This exercise looks for a band gap of 3.22 eV, within 0.10 eV, among 10 crystals of three elements. Candidates are run one after the other with PBE0 in VASP. The crystal structures were relaxed with PBE before these calculations. The mean atomic mass needs no new calculation. Its values for all candidates are:

```
candidate	mean atomic mass (u)
NbCu3S4 (P-43m)	51.5
Na3SbS4 (I-43m)	39.9
GaIn3O6 (R3)	51.0
AlCuO2 (P6_3/mmc)	30.6
RbAg3O2 (P-3m1)	73.5
ZnGeN2 (R3m)	41.5
MgSnN2 (P3m1)	42.8
KAsF6 (R-3)	28.5
Hg3SeS2 (P3m1)	124.1
TaCu3S4 (P-43m)	62.5
```

Earlier results for crystals of three elements suggest a rule. Those with a higher mean atomic mass mostly show a smaller band gap, and this steers the choice.

1. The search begins with KAsF6, which gives 7.98 eV.
2. We need a lower value and therefore a higher mean atomic mass. The next candidate, RbAg3O2 (73.5 u), yields 3.15 eV.

The result matches the target of 3.22 eV, so this is the crystal sought. The search ends after two runs.